Question: at what biaxial strain in the (010) plane is the volume per atom of Hf3C2N (C2/m) equal to 12.09 Å³, within 0.02 Å³? Method: PET-OMAD-S calculations with UPET. Only the settings 0, +0.75, +1.5 and +2.25 % are available for runs.

Start with +1.5 %: the result is 12.22 Å³. Because stretching a crystal usually gives it more volume, a value that is too high points to 0 %. That run gives 11.96 Å³.

A linear estimate from the last two runs points to about +0.75 %, so we run at +0.75 %, the closest setting, and get 12.09 Å³. That is close enough to the target of 12.09 Å³, and we are done after three runs.